**Which share of Ti replaced by V gives TiSi (Pnma) the wanted lattice parameter a**

Aim: find the share of Ti replaced by V at which TiSi (Pnma) has a lattice parameter a of 6.506 Å, within 0.006 Å. Calculations with PBE in the unnamed code. Only the following settings are open for runs: 0, 6.25, 12.5 and 25 %.

The first calculation, at 0 %, yields 6.535 Å.

The starting setting was the end of the available range, and its value was too high. The search can move in one direction only. Next: 6.25 %, giving 6.510 Å.

That meets the target 6.506 Å within tolerance. Search stopped after two runs.